The following runs, performed with PET-OMat-S in UPET, seek the strain along [110] under uniaxial stress that brings the density of GePbC2 (P-4m2) to 8.277 g/cm³, with a tolerance of 0.007 g/cm³. Calculations are available only at the following settings: -2, -1, 0, +1 and +2 %.

The search begins at 0 %, where the result is 8.263 g/cm³.

So far the result is too low. It is known that stretching a crystal usually lowers its density. The search therefore moves to -2 %, which yields 8.331 g/cm³.

The target thus lies between the results at -2 % and 0 %, so the next run is made at -1 %, between the two. It gives 8.297 g/cm³.

Between the neighbouring settings -1 % and 0 % the result passes the target of 8.277 g/cm³, but neither setting comes within the tolerance. The setting 0 % gives the closest value, 8.263 g/cm³. Interpolating linearly, the target would be reached at roughly -0.4 %.